### Search over pressure for a wanted band gap of CaF2 (fluorite)

Calculations with PBE in the unnamed plane-wave code determine the pressure that brings the band gap of CaF2 (fluorite) to 8.55 eV within 0.09 eV. The available settings are limited to -2, -1, 0, 1.8, 4.2, 9, 18, 30, 45 and 60 GPa.

First run at 0 GPa gives 7.14 eV. Too low. One run does not show which way to go, so a second run at -2 GPa: 6.98 eV. A straight line through the last two runs reaches the target at about 17.6 GPa. The nearest available setting, 18 GPa, gives 8.15 eV. The last two runs, joined by a straight line, put the target near 24.8 GPa. At 30 GPa, the closest setting available: 8.61 eV. The search is complete after four runs, as this result lies within tolerance.